Finding a crystal with a target electron affinity among films with (11-20) faces that contain tellurium

We have 12 films with (11-20) faces that contain tellurium and want one with an electron affinity of 2.99 eV, give or take 0.04 eV. Each candidate gets its own HSE06@PBE calculation in GPAW. We take the structures as relaxed with PBEsol and do not relax them again. Earlier work has calculated the band gap for all candidates. The table lists them.

```
candidate	crystal structure	film	band gap (eV)
GeSnTeS(11-20)	R3m	8.3 Å	1.081
NaSbTeSe(11-20)	R3m	6.3 Å	1.091
MgCdTeS(11-20)	P3m1	8.6 Å	2.693
ZnCd2Te2S(11-20)	P3m1	8.6 Å	2.261
Mg3TeSeS(11-20)	P3m1	6.4 Å	3.146
AlInTeC(11-20)	R3m	7.7 Å	1.634
MgZnTe2(11-20)	P3m1	8.8 Å	3.068
Pb3TeSeS(11-20)	P3m1	4.3 Å	2.073
ZnTe(11-20)	wurtzite	10.7 Å	2.805
MgCdTe2(11-20)	P3m1	9.1 Å	2.817
K4TeSe(11-20)	R-3m	8.3 Å	2.396
CaPbTeS(11-20)	–	9 Å, S at the surface	2.086
```

Among films with (11-20) faces that contain tellurium, a larger band gap mostly goes with a smaller electron affinity, according to earlier results. The search uses this to pick its next candidate. First up is MgCdTe2(11-20), yielding 3.27 eV. Too high. We turn to Mg3TeSeS(11-20), whose band gap is larger at 3.146 eV, and obtain 2.98 eV. This crystal fits the target, and the search finishes after two runs.